## Searching single layers that contain sulfur for a wanted electron affinity

To find which of 9 single layers that contain sulfur has an electron affinity of 6.3 eV, within 0.1 eV, we run r2SCAN calculations in GPAW on one candidate at a time. The structures themselves were relaxed with PBEsol, not with the method used for the values.

Earlier calculations give the band gap of each candidate:

```
candidate,band gap (eV)
SnS,1.6
HfMoS4,0.0
Sn2SeS,1.2
PtSnS4,1.5
PbS,2.0
Hf2TeSeS2,0.5
MoS2,1.9
NbReMo2S8,1.7
GeS,1.5
```

Earlier results for single layers that contain sulfur show that those with a larger band gap mostly have a smaller electron affinity. We use this to guide the choice. The first candidate is NbReMo2S8, with an electron affinity of 4.4 eV. Too low. We pick a crystal with a smaller band gap, Sn2SeS (1.2 eV), and get 3.1 eV. The rule of thumb fails for Sn2SeS: its result moved away from the target. The band gap is not the whole story, so we go on. Since the value is too low, the next candidate has a smaller band gap: HfMoS4 with 0.0 eV, giving 6.3 eV. This crystal meets the target within the tolerance, and the search ends after three runs.